We seek, among 11 crystals that contain yttrium, a crystal whose band gap is 4.14 eV to within 0.20 eV. Each candidate is calculated in turn using r2SCAN+rVV10 in VASP 6.6.1. The geometries used here come from an earlier relaxation with PBE.

For all candidates, the mean atomic mass is available beforehand:

<table>
<tr><th>candidate</th><th>mean atomic mass (u)</th></tr>
<tr><td>YGaN2 (P3m1)</td><td>46.66</td></tr>
<tr><td>LaY2ScO6 (R3)</td><td>45.77</td></tr>
<tr><td>YGa2N3 (P-3m1)</td><td>45.06</td></tr>
<tr><td>Y6ScInN8 (R-3m)</td><td>50.33</td></tr>
<tr><td>YOs2ReSi2 (Cmmm)</td><td>118.62</td></tr>
<tr><td>YAlO3 (P6_3/mmc)</td><td>32.78</td></tr>
<tr><td>Y6ScInN8 (C2/m)</td><td>50.33</td></tr>
<tr><td>GdYO2 (R3m)</td><td>69.54</td></tr>
<tr><td>YZn4Au (P6/mmm)</td><td>91.23</td></tr>
<tr><td>Gd2YSbC (P4/mmm)</td><td>107.44</td></tr>
<tr><td>YTi2TaO8 (I-4m2)</td><td>41.13</td></tr>
</table>

In earlier results for crystals that contain yttrium, crystals with a higher mean atomic mass mostly have a smaller band gap. This rule, which applies to crystals that contain yttrium, directs the search. We begin with GdYO2 and obtain 0.00 eV. The result falls short of the target. We therefore choose YAlO3, whose mean atomic mass is lower (32.78 u), and obtain 4.15 eV. The result meets the target of 4.14 eV, so this is the crystal that was looked for.